### Searching crystals that contain lithium for a target bulk modulus

Among 8 crystals that contain lithium, we looked for a bulk modulus of 29.81 GPa, within 5.00 GPa. The bulk modulus was computed with vdW-DF-C09 in SIESTA for one candidate at a time. For each candidate, the formation energy is known from earlier calculations, as shown in the following table.

| candidate | structure | formation energy (eV/atom) |
|---|---|---|
| LiMg2Zn | Heusler | -0.107 |
| Li2VSbO6 | R-3 | -2.089 |
| LiMg2Ga | Heusler | -0.192 |
| LiLa | CsCl type | 0.188 |
| Li2SbPO6 | R-3 | -1.866 |
| Li2SiTe3 | Imm2 | -0.472 |
| Li2ZnSnS4 | I-42m | -1.024 |
| LiMg2Ag | Heusler | -0.199 |

Among crystals that contain lithium, a higher formation energy mostly goes with a lower bulk modulus, according to earlier results. This trend guided the search.

We began with Li2VSbO6, which gives 153.98 GPa.

The result exceeds the target. LiMg2Ag, with its higher formation energy of -0.199 eV/atom, gives 49.37 GPa.

A linear estimate places the target near a formation energy of 0.154 eV/atom. The closest remaining candidate is LiLa, with 0.188 eV/atom, which gives 25.62 GPa.

The result is within the tolerance, so the search ends with this crystal after three runs.